**Finding the biaxial strain in the (0001) plane that gives InSe (R3m) a set minimum direct gap**

The minimum direct gap of InSe (R3m) depends on the biaxial strain in the (0001) plane. We look for the setting that gives 1.35 eV, within 0.03 eV. Each run uses HSE06+D3(BJ) in VASP. Our data set gives results at -3, -2, -1 and 0 % only.

We start at -3 %. The result is 1.75 eV.

The first run used a setting at one end of the range and gave a value that is too high. Only settings on one side remain. The next run therefore uses -2 %, which gives 1.56 eV.

A straight line through the last two runs reaches the target at about -0.9 %. The nearest available setting is -1 %. It gives 1.34 eV.

That is close enough to 1.35 eV, and we stop here after three runs.